We wanted to find the biaxial strain in the (100) plane at which NbFePb2O6 (P4/mmm) had a maximum atomic spin moment of 3.179 μB, give or take 0.020 μB. For that we ran PBEsol in VASP. Only the settings -1.5, -0.75, 0, +0.75 and +1.5 % are admissible for the calculations.

At 0 %, the starting point, the calculation gave 2.925 μB. The value was below the target, but a single point did not show the direction, so we tried +1.5 % next and got 3.167 μB. That was within the tolerance, so we stopped there.